The question was at which biaxial strain in the (0001) plane the minimum direct gap of WS2 (P6_3/mmc) reaches 1.562 eV, within 0.030 eV. I answered it with PBE+D3(BJ) calculations in VASP 6.6.1. Keep in mind that the calculations can only be done at -2, -1, 0, +1 and +2 %.

First I tried -1 % and got 1.979 eV. Since the value was too high and a single run gives no direction, I tried +1 % next and got 1.701 eV. A straight line through the last two runs reaches the target at about +2.0 %. The nearest setting available is +2 %, which gave 1.580 eV. That was close enough, so the search ended after three runs.